Finding the strain along the line at right angles to a shortest lattice vector under uniaxial stress that gives WMoSeS3 (single layer) a set minimum direct gap

The task was to find the strain along the line at right angles to a shortest lattice vector under uniaxial stress that brought the minimum direct gap of WMoSeS3 (single layer) to 2.885 eV, within 0.008 eV. Calculations were done with PBE0@PBE in GPAW 26.7.0. Before these calculations, the crystal structures were relaxed with r2SCAN. Runs were possible only at -1.6, -0.8, 0, +0.8 and +1.6 %.

Starting at 0 %, we obtained 2.865 eV. The value was below the target, and the direction was not yet known, so we tried +0.8 % next. This gave 2.823 eV.

Reversing direction, we ran at -0.8 %, with a result of 2.906 eV. No available setting reached the target of 2.885 eV within the tolerance. It lay between the results for the neighbouring settings -0.8 % and 0 %, of which 0 % was closer at 2.865 eV. Drawing a straight line between the two gave about -0.39 %.

The table below lists all runs described above, in the order in which they were made.

| strain (%) | minimum direct gap (eV) |
|---|---|
| 0 | 2.865 |
| 0.8 | 2.823 |
| -0.8 | 2.906 |